To find which of 13 crystals that contain tin has a transverse speed of sound of 1.951 km/s within 0.090 km/s, I calculated the candidates one by one with SevenNet-l3i5 in SevenNet. For all candidates, the mean atomic mass is known beforehand. The values are listed below.

```
candidate,mean atomic mass (u)
SnS (rock salt),75.38
Si3Ge2Sn (P3m1),58.04
Sn2SeS3 (R-3m),68.76
GeSnN2 (R-3m),54.84
Ge2SnPb (R3m),117.79
Ti2SnPb3O9 (Pmm2),65.34
Si5GeSnC5 (P3m1),32.65
SiSn3C4 (P-43m),54.03
Mg4GeSn (P4/mmm),48.09
Si5Ge6Sn (C2),57.91
BaSrTiSnO6 (I-4),48.75
SiSn (NiAs type),73.40
Sc2SnPbO6 (R-3),51.18
```

To choose among the candidates, I relied on earlier results for crystals that contain tin: in these, the transverse speed of sound is mostly lower where the mean atomic mass is higher.

The transverse speed of sound of Si3Ge2Sn, the first candidate, is 2.846 km/s. Since the result exceeds the target, the next candidate has a higher mean atomic mass. I took SiSn (73.40 u) and obtained 1.534 km/s. Linearly, the last two results suggest a mean atomic mass of roughly 68.52 u. The nearest remaining candidate, Sn2SeS3 (68.76 u), gives 1.988 km/s. With this result, the crystal meets the target value 1.951 km/s, and no further candidates were needed.